The task is to find the biaxial strain in the (0001) plane at which GaPO4 (P3_121) has a density of 3.24 g/cm³, within 0.01 g/cm³. The calculations are carried out with CHGNet 0.3.0 in the chgnet package. Calculations can only be run at the following settings: -2, -1, 0, +1 and +2 %.

A first run at +2 % yields 3.19 g/cm³. The value so far is too low. Since stretching a crystal usually lowers its density, the next setting should be 0 %, which gives 3.28 g/cm³. A straight line through the last two runs reaches the target at about +0.9 %. The nearest available setting is +1 %, which gives 3.24 g/cm³. That is within the tolerance, so the search finishes after three runs.